Calculations with PBE in CP2K 2026.2 were made to find at which biaxial strain in the (100) plane the density of states near the Fermi level of Ni4SiGe3 (Pm) would come to 0.322 states/eV per atom, with a tolerance of 0.005 states/eV per atom. No settings other than 0, +1, +2 and +3 % could be used for the runs.

The value obtained in the first run, at 0 %, was 0.301 states/eV per atom.
The opening run sat at the limit of the available settings and fell short of the target. With every remaining setting lying on one side, +2 % followed and gave 0.357 states/eV per atom.
By a linear estimate through the last two points, the target lay at about +0.8 %. At +1 %, the nearest setting that could be used, the result was 0.324 states/eV per atom.
With this value inside the tolerance, the search was complete after three runs.